### Reaching a wanted uniaxial stress in Hf2GeN4 (I-42d): a scan of the strain along [001] under uniaxial stress

For Hf2GeN4 (I-42d), the strain along [001] under uniaxial stress is varied until the uniaxial stress reaches −2.95 GPa within 0.60 GPa, with each run calculated by LDA in VASP. At settings other than -2.4, -1.2, +1.2 and +2.4 %, no runs could be done.

At −2.4 %, the first calculation gives −6.93 GPa. Up to this point the value was too low. It is known that more stretching needs more tensile stress, so the search moved to +1.2 % and obtained 3.07 GPa. A linear estimate based on the last two runs points to about −1.0 %. We therefore run at −1.2 %, the closest available setting, and obtain −3.31 GPa. The result lies close enough to −2.95 GPa to count as a match, and the search stopped here.